Which of these 8 crystals of space group P3 comes to a shear modulus of 80.10 GPa within 1.00 GPa? Candidates are taken one at a time, with PET-OMAD-S calculations in UPET.

From earlier work, the mean nearest-neighbour distance of each candidate is as follows.

```
candidate    mean nearest-neighbour distance (Å)
Hf4Ta5MoSi6                                2.621
Hf4Ta5NbSi6                                2.629
Hf4Ta5VSi6                                 2.606
Si5Ge7                                     2.384
AlGa4InN6                                  1.939
Ta3NbV2N6                                  2.020
Si3Ge3N8                                   1.762
Hf4TiTa5Si6                                2.622
```

Earlier results for crystals of space group P3 show that those with a larger mean nearest-neighbour distance mostly have a lower shear modulus, which guides the choice here. We begin with Hf4Ta5NbSi6. Its shear modulus is calculated as 77.22 GPa. That is too low, so a crystal with a smaller mean nearest-neighbour distance is next: Hf4Ta5VSi6, whose mean nearest-neighbour distance is 2.606 Å. It gives 79.90 GPa. That matches the target of 80.10 GPa. Search closed after two runs.